A search through films that contain platinum for a given maximum atomic spin moment

Calculations with PBE in SIESTA, one candidate at a time, are used to find which of 12 films that contain platinum has a maximum atomic spin moment of 3.848 μB, allowing 0.100 μB. All values refer to crystal structures that were relaxed beforehand with PBEsol. For every candidate, the density of states near the Fermi level is known from previous calculations, as the following table shows.

\begin{tabular}{lrrr}
\hline
candidate & crystal structure & film & DOS within 0.2 eV of the Fermi level (states/eV per atom) \\
\hline
MnPt6Mo(111) & – & 9 Å, Mo at the surface & 0.76 \\
VPt3(111) & Cu3Au type & 6.7 Å & 1.26 \\
Co2Ni2Pt(11-20) & R3m & 6.4 Å & 1.37 \\
MnCoNiPt(110) & Pmm2 & 4.3 Å & 1.21 \\
Ni3PdPt2(100) & – & 8 Å, Pt at the surface & 1.46 \\
Fe3Pt(111) & Cu3Au type & 6.4 Å & 1.22 \\
Ni3PdPt(100) & – & 7 Å, Pt at the surface & 1.69 \\
FePt(101) & P4/mmm & 4.4 Å & 0.94 \\
Ni6Pt(100) & C2/m & 15.0 Å & 1.63 \\
Fe2CoPt(110) & Pmmm & 8.5 Å & 0.85 \\
CoNiPt(100) & P4/nmm & 3.9 Å & 1.35 \\
FeCo2Pt(110) & Pmmm & 8.4 Å & 0.95 \\
\hline
\end{tabular}

The choice is guided by a trend seen in earlier results for films that contain platinum: those with a higher density of states near the Fermi level mostly have a smaller maximum atomic spin moment.

First in line is Ni3PdPt(100), with a calculated maximum atomic spin moment of 0.827 μB. Being too low, the result points towards a lower density of states near the Fermi level, so FePt(101) is tried next. Its density of states near the Fermi level is 0.94 states/eV per atom, and it yields 3.187 μB. The result falls short, which calls for a crystal with a lower density of states near the Fermi level. The choice falls on MnPt6Mo(111), at 0.76 states/eV per atom, and the calculation gives 3.877 μB. This result is close enough to the target of 3.848 μB, which makes this crystal the one sought.